We searched 9 crystals of space group P2/m for one with a density of 6.668 g/cm³, within 0.200 g/cm³. Each candidate was calculated in turn with PBE in VASP.

The mean atomic mass of each candidate is known and given in the table.

<table>
<tr><th>candidate</th><th>mean atomic mass (u)</th></tr>
<tr><td>Li6LaYAs4</td><td>47.4</td></tr>
<tr><td>CrFeB8</td><td>19.4</td></tr>
<tr><td>Sc2AlGaN4</td><td>30.3</td></tr>
<tr><td>Al3In3Ni4</td><td>66.0</td></tr>
<tr><td>FeRuSb4</td><td>107.3</td></tr>
<tr><td>CaIn2C2</td><td>58.7</td></tr>
<tr><td>MnWB8</td><td>32.5</td></tr>
<tr><td>LiLaZrTiO6</td><td>38.1</td></tr>
<tr><td>MnCo3</td><td>57.9</td></tr>
</table>

For crystals of space group P2/m, earlier results show that the density is mostly higher where the mean atomic mass is higher. The search made use of this. The first candidate is CaIn2C2. Its density is 5.276 g/cm³. To raise the result, we chose Al3In3Ni4, whose mean atomic mass is higher (66.0 u). This gives 6.803 g/cm³. This crystal meets the target of 6.668 g/cm³, and the search ends.